## Fermi velocity of TiCu (WC type) as a function of biaxial strain in the (0001) plane

Calculations with LDA in CP2K are used to locate the biaxial strain in the (0001) plane at which the Fermi velocity of TiCu (WC type) equals 3.19 ×10⁵ m/s to within 0.02 ×10⁵ m/s. Runs are available only at -2.4, -1.6, -0.8 and 0 %.

A first calculation at 0 % yields 3.06 ×10⁵ m/s. The first result, obtained at the outermost setting, is under the target. All remaining settings therefore lie in one direction, and the next run, with -0.8 %, gives 3.20 ×10⁵ m/s.

The search is complete after two runs, since this value is within the tolerance. Linear interpolation between the runs places the exact value of 3.19 ×10⁵ m/s at about -0.743 %.